The aim is to find the pressure at which the minimum direct gap of HgCdTe2 (P3m1) reaches 0.61 eV, within 0.01 eV. Calculations with r2SCAN in GPAW are used to answer this. The calculations used crystal structures that had been relaxed beforehand with LDA. The choice is limited to 0, 1, 2 and 4 GPa, because runs were possible only at these settings.

At 0 GPa, the first calculation gives 0.42 eV. With the first run at the limit of the range and its value too low, only the settings on the far side were left to try. 1 GPa came next and gave 0.47 eV.

From a straight line through the last two runs, the target should be reached near 3.8 GPa. The run at 4 GPa, the nearest available setting, gives 0.61 eV. The result lies close enough to 0.61 eV to count as a match, and the search stopped here.